### Finding the pressure that gives ZnCd2F6 (Immm) a chosen band gap

The aim here is a band gap of 5.420 eV for ZnCd2F6 (Immm), to within 0.020 eV, by adjusting the pressure. Each trial is a calculation with HSE06@PBE in GPAW. The crystal structures used here had been relaxed beforehand with a different method, rev-vdW-DF2. The calculations can only be carried out at a fixed set of settings, namely 0, 3, 6 and 12 GPa.

A first calculation at 0 GPa yields 5.059 eV.
The first run already used a setting at one end of the available range, and its result came out too low. That leaves only settings on one side to try, so the next run uses 3 GPa. It gives 5.162 eV.
A straight line through the last two runs reaches the target at about 10.5 GPa. The nearest available setting is 12 GPa, which gives 5.430 eV.
With this, the target of 5.420 eV is met within the tolerance, and no further runs are needed.